Using PBEsol in the unnamed code, we searched for the pressure at which the lattice parameter c of Cd4Te2SeS (Pm) came to 7.41 Å, within 0.01 Å. For this question, the available settings were 0, 1, 2 and 4 GPa, and each run used one of these values.

The search began at 0 GPa, with a result of 7.61 Å. At this point the value was too high. From physics, pressure usually shortens the lattice parameters. Following this, 1 GPa was run next and gave 7.56 Å. A linear estimate based on the last two runs gave about 4.0 GPa. The run at the nearest available setting, 4 GPa, gave 7.41 Å. This was within the tolerance of the target, so the search ended.

Every calculation mentioned so far is shown in the table below, listed in the order in which it was run.

| pressure (GPa) | c (Å) |
|---|---|
| 0 | 7.61 |
| 1 | 7.56 |
| 4 | 7.41 |